Search for a given density of states near the Fermi level among crystals that contain tantalum

Among 12 crystals that contain tantalum, the one sought has a density of states near the Fermi level of 0.450 states/eV per atom, allowing 0.010 states/eV per atom. Its density of states near the Fermi level is obtained candidate by candidate with SCAN in VASP 6.6.1. The crystal structures had been relaxed with PBEsol before these calculations. The table lists the candidates with their known mean atomic masses.

```json
[
  {"candidate": "Zr2Ta3C5 (R-3m)", "mean atomic mass (u)": 78.54},
  {"candidate": "TaMnSi2Pb2 (C2/m)", "mean atomic mass (u)": 117.74},
  {"candidate": "Sr2TiTaO6 (P4/mmm)", "mean atomic mass (u)": 50.01},
  {"candidate": "Ta2Nb3N5 (P-6m2)", "mean atomic mass (u)": 71.07},
  {"candidate": "TaVS5 (Pm)", "mean atomic mass (u)": 56.03},
  {"candidate": "Ta2WMo2 (Fmmm)", "mean atomic mass (u)": 147.53},
  {"candidate": "TaPbTe3 (P6_3/mmc)", "mean atomic mass (u)": 154.19},
  {"candidate": "Ta2Co (I4/mcm)", "mean atomic mass (u)": 140.28},
  {"candidate": "TaCr3CN3 (P3m1)", "mean atomic mass (u)": 48.87},
  {"candidate": "BaTaO3 (cubic perovskite)", "mean atomic mass (u)": 73.26},
  {"candidate": "Ta4WC5 (R-3m)", "mean atomic mass (u)": 96.77},
  {"candidate": "TaMoC2 (R-3m)", "mean atomic mass (u)": 75.23}
]
```

For crystals that contain tantalum, earlier results show that the density of states near the Fermi level is mostly higher where the mean atomic mass is higher. This rule guides which candidate comes next.

A first calculation, for BaTaO3, yields 0.228 states/eV per atom. With the result too low, TaMnSi2Pb2 is chosen for its higher mean atomic mass of 117.74 u. It returns 0.493 states/eV per atom. Too high a value calls for a lower mean atomic mass. The candidate Zr2Ta3C5, with 78.54 u, is calculated next and gives 0.252 states/eV per atom. Since the result falls short of the target, Ta4WC5 follows, its mean atomic mass being higher at 96.77 u. The result is 0.326 states/eV per atom. Search outcome: based on the results so far and the rule that guided the search, the wanted crystal should have a mean atomic mass between 96.77 u and 117.74 u. None of the untried candidates falls in that range. The closest result was that of TaMnSi2Pb2, at 0.493 states/eV per atom.